# Identifying a crystal with a chosen ionisation energy among films that contain mercury

The ionisation energy is to be calculated, candidate by candidate, for 15 films that contain mercury until one matches 5.02 eV within 0.04 eV. All runs use r2SCAN in the unnamed code. Earlier calculations give the mean nearest-neighbour distance of each candidate:

| candidate | crystal structure | film | mean nearest-neighbour distance (Å) |
|---|---|---|---|
| Zn3Hg2Se5(100) | Imm2 | 8.2 Å | 2.4479 |
| HgZnTe2(110) | I-42d | 8.9 Å | 2.6540 |
| MgHgTe2(11-20) | R3m | 4.6 Å | 2.7372 |
| Zn3Hg2SeS4(11-20) | R3m | 4.0 Å | 2.3167 |
| MgZn2Hg2Te5(100) | I-4m2 | 6.7 Å | 2.6922 |
| CdHgTeSe(11-20) | P3m1 | 9.1 Å | 2.6613 |
| Hg2Pb3Te5(11-20) | – | 11 Å, Hg at the surface | 3.0209 |
| Cd3Hg2SeS4(100) | I-4m2 | 6.3 Å | 2.5116 |
| CdHg2Te2Se(11-20) | P3m1 | 6.9 Å | 2.7130 |
| Cd3Hg2Se2S3(11-20) | R3m | 4.3 Å | 2.4925 |
| Cd2Hg2Te3Se(11-20) | R3m | 11.6 Å | 2.7329 |
| Mg2CdHgTe4(11-20) | P3m1 | 11.4 Å | 2.7727 |
| Zn3Hg2S5(11-20) | R3m | 7.8 Å | 2.3364 |
| CdHg2Se2S(100) | Cmc2_1 | 6.4 Å | 2.5682 |
| HgCdSe2(100) | Pmn2_1 | 11.0 Å | 2.6161 |

Prior data on films that contain mercury link a larger mean nearest-neighbour distance with a lower ionisation energy in most cases. This relation directs the search.

We start with CdHg2Se2S(100), which gives 6.06 eV. The value is too high. Next comes Hg2Pb3Te5(11-20), with a larger mean nearest-neighbour distance of 3.0209 Å, giving 5.02 eV. This is the crystal sought, and the search ends after two runs.